The volume per atom of ZrTa2WC4 (Cmmm) is to reach 11.824 Å³, within 0.040 Å³, by a suitable choice of biaxial strain in the (010) plane. Calculations with PET-OMat-S in UPET find it. The available settings are limited to 0, +1, +2 and +3 %.

We begin at 0 % and obtain 11.389 Å³. With the value too low and given that stretching a crystal usually gives it more volume, the search moves to +2 %. Result: 11.755 Å³. Still short of the target in the right direction, we move further to +3 %. It yields 11.944 Å³. Result: no setting found. The neighbours +2 % and +3 % bracket 11.824 Å³, both outside the tolerance, and +2 % comes closer, at 11.755 Å³. Interpolating linearly, 11.824 Å³ would be reached at about +2.4 %.

The following table summarizes every run described above, in order.

```
strain (%),volume per atom (Å³)
0,11.389
2,11.755
3,11.944
```